## Searching crystals of space group P3m1 that contain sulfur for a target band gap

The target is a band gap of 0.953 eV with a tolerance of 0.060 eV, among 10 crystals of space group P3m1 that contain sulfur. Calculations use PBE+D3(BJ) in Quantum ESPRESSO, one candidate at a time. Before these calculations, the structures were relaxed with PBEsol.

The following table gives the mean atomic mass, already known, for each candidate.

\begin{tabular}{lr}
\hline
candidate & mean atomic mass (u) \\
\hline
Cd2HgSeS2 & 94.8 \\
Cd6Se5S & 91.8 \\
Zn8Se3S5 & 57.5 \\
MgCd3Se2S2 & 72.9 \\
Cu6TeSe3S2 & 67.5 \\
Cu2SeS & 59.5 \\
Zn2Cd4Se3S3 & 76.1 \\
Zn3SeS2 & 56.5 \\
InAuS2 & 94.0 \\
Cd4Hg2Se3S3 & 98.7 \\
\hline
\end{tabular}

Earlier results for crystals of space group P3m1 that contain sulfur show that those with a higher mean atomic mass mostly have a smaller band gap. This guides the choice.

Cd6Se5S is calculated first and gives 0.646 eV. The last result is below the target, so Zn2Cd4Se3S3 follows, whose mean atomic mass of 76.1 u is lower. It yields 0.782 eV. The value is too low. Moving to a lower mean atomic mass, we take MgCd3Se2S2, whose mean atomic mass is 72.9 u, and obtain 0.947 eV. This is the crystal the search was looking for. It took three runs.